The aim is to find the biaxial strain in its plane at which the minimum direct gap of ZnBi2Te4 (single layer) comes to 0.928 eV, within 0.004 eV. Calculations with LDA in CP2K are used for this. The available settings are limited to 0, +1.2, +2.4 and +3.6 %, and no runs can be made at other values.

The initial run at +3.6 % gives a value of 0.898 eV. Since the first run was made at an extreme setting and returned a value that was too low, the search can continue in one direction only. The next run used +1.2 % and gave 0.958 eV. A straight line through the last two runs reaches the target at about +2.4 %. The nearest setting available is +2.4 %, which gives 0.928 eV. This value meets the tolerance, and no further runs are needed.